This memo sets out a search among 10 crystals that contain oxygen for a volume per atom of 18.4 Å³ within 0.4 Å³, calculating one candidate at a time with optB88-vdW in SIESTA 5.4.2.

The mean atomic mass of each candidate is already known and is listed below.

| candidate | structure | mean atomic mass (u) |
|---|---|---|
| ZrHfSi2O8 | I-4m2 | 37.8 |
| WSnO5 | I4mm | 54.6 |
| AlAgMo2O8 | P2/c | 37.9 |
| Ta2O5 | I4/mmm | 63.1 |
| Zr2TiO6 | C222 | 36.3 |
| K4Bi2O5 | Amm2 | 59.5 |
| BeAg4O6 | R-3m | 48.8 |
| Zn2CdSnO4 | Pm | 53.2 |
| Ga2NiSnO6 | P-6m2 | 41.3 |
| SrZrAl2O6 | R32 | 32.9 |

In crystals that contain oxygen, earlier calculations show the volume per atom tending to be larger when the mean atomic mass is higher. Candidates are chosen with this in mind. The first candidate is AlAgMo2O8, with a volume per atom of 11.6 Å³. This is below the target, so a crystal with a higher mean atomic mass was chosen next: K4Bi2O5, whose mean atomic mass is 59.5 u. It gives 22.1 Å³. The straight line through the two latest results meets the target at a mean atomic mass of about 51.9 u. Among the remaining crystals Zn2CdSnO4, with 53.2 u, is closest, and its result is 13.9 Å³. The last two results, joined by a straight line, point to a mean atomic mass of about 56.7 u. WSnO5, with 54.6 u, is the closest remaining candidate and gives 19.3 Å³. Outcome: no match found. The guiding rule, taken together with the results so far, places the mean atomic mass of the required crystal between 53.2 u and 54.6 u. No untried candidate lies in that interval. Closest result recorded: WSnO5, with 19.3 Å³.